The aim here is to find the biaxial strain in the (11-20) plane at which the band gap of Al2AsP (R3m) comes to 1.93 eV, within 0.01 eV. Each step is an mBJ calculation run in VASP 6.6.1. The crystal structures had been relaxed beforehand with a different method, PBEsol. Calculations are available only at 0, +0.5, +1 and +1.5 %, so the answer has to be one of these settings.

The search opens with a run at 0 %, which gives 2.04 eV. The first run used a setting at the end of the available range, and its result was too high. Only settings on one side therefore remain, and the next to try is +1 %, which gives 1.97 eV. The linear estimate from the last two runs is about +1.57 %. The nearest setting we can use is +1.5 %, giving 1.93 eV. That is close enough to 1.93 eV, and the search stops after three runs.